## Searching crystals that contain titanium for a chosen maximum zone-centre phonon frequency without LO shift

Among 16 crystals that contain titanium, one was sought with a maximum zone-centre phonon frequency without LO shift of 252 cm⁻¹, within 20 cm⁻¹. The MACE-MPA-0 calculations, run in MACE, took one candidate at a time. The volume per atom of the candidates had been calculated before, and the values appear in the table below.

| candidate | structure | volume per atom (Å³) |
|---|---|---|
| Zr3Ti3WN7 | Cm | 10.9 |
| Ti2PdPt | Pmm2 | 15.6 |
| Ti2Ni2SiGe | Pmn2_1 | 13.7 |
| ScTiIn2O6 | I4/m | 12.5 |
| ZrTi2Pb3O9 | P-3m1 | 13.5 |
| TiAl2Ag | P4/mmm | 15.9 |
| HfTiGe2 | Pmma | 17.6 |
| Ti4FeCuIr2 | R-3m | 14.6 |
| TiPtSiP | P4/nmm | 15.0 |
| Ba2TiMoS6 | P-3m1 | 23.2 |
| TiNbO4 | P4/mmm | 10.2 |
| TiP | P6_3/mmc | 15.4 |
| TiNbMo2N4 | Pmmm | 10.3 |
| Ti2N | CdI2 type | 12.4 |
| HfTi4Cr2N7 | R3m | 9.7 |
| TiPd3 | Cu3Au type | 15.1 |

Previous calculations on crystals that contain titanium had shown a tendency for the maximum zone-centre phonon frequency without LO shift to be lower when the volume per atom was larger. That tendency guided which candidate came next.

First came HfTi4Cr2N7, and its maximum zone-centre phonon frequency without LO shift turned out to be 541 cm⁻¹.

With the result too high, the next pick was TiPd3, whose volume per atom was larger at 15.1 Å³. It gave 215 cm⁻¹.

The last two points, on a straight line, placed the target at a volume per atom of about 14.5 Å³. Among those left, Ti4FeCuIr2 with 14.6 Å³ came closest. Its result was 261 cm⁻¹.

This was the crystal in question, since its value lay within the tolerance of the target.